This search looked for the biaxial strain in the (100) plane that brought the volume per atom of HfTiPb2O6 (I4mm) to 12.754 Å³, with a tolerance of 0.030 Å³, using PBEsol in VASP. Runs were possible only at the following settings: -2, -1, 0, +1 and +2 %.

At 0 %, the first run gave 13.095 Å³. The current value was too high, and stretching a crystal usually gives it more volume. Accordingly, −2 % was chosen as the next setting. Its run gave 12.771 Å³. The run at −2 % gave 12.771 Å³, which met the target of 12.754 Å³. The search took two runs.